Searching crystals that contain silicon for a target density

Target: a density of 3.0 g/cm³, within 0.2 g/cm³. Candidates: 15 crystals that contain silicon. Method: MACE-MPA-0 in MACE, one crystal per run.

For each candidate the mean atomic mass is known in advance. The values are as follows.

| candidate | structure | mean atomic mass (u) |
|---|---|---|
| SiSn3O8 | Immm | 42.7 |
| Ti3PdSi4 | Pc | 45.3 |
| Co3IrSi4 | R3 | 60.2 |
| ZnSiCl6 | R-3 | 38.3 |
| Ni2MoSi3 | R3m | 49.6 |
| Si2Ge | Imm2 | 42.9 |
| ZnCd3Si2Ge2O12 | P1 | 39.8 |
| Pd6SiGe2 | P-62m | 90.2 |
| HfWSi4 | P2/c | 79.1 |
| Si2CO6 | C222 | 18.2 |
| Al3Si | P6_3/mmc | 27.3 |
| Co6PdPtSi8 | R3 | 55.0 |
| CoNiOsSi6 | Imm2 | 52.9 |
| Ti7PdSi8 | Pm | 41.6 |
| ZrSi5Ge2C4 | R3 | 35.4 |

Among crystals that contain silicon, a higher mean atomic mass has mostly gone with a higher density in earlier results, and this guides which candidate to try next. Run 1: Si2CO6, giving 2.6 g/cm³. Since the value is too low, the next choice is Al3Si, whose mean atomic mass of 27.3 u is higher. It yields 2.9 g/cm³. This crystal meets the target of 3.0 g/cm³ within the tolerance, so it is the one we were looking for, found after two runs.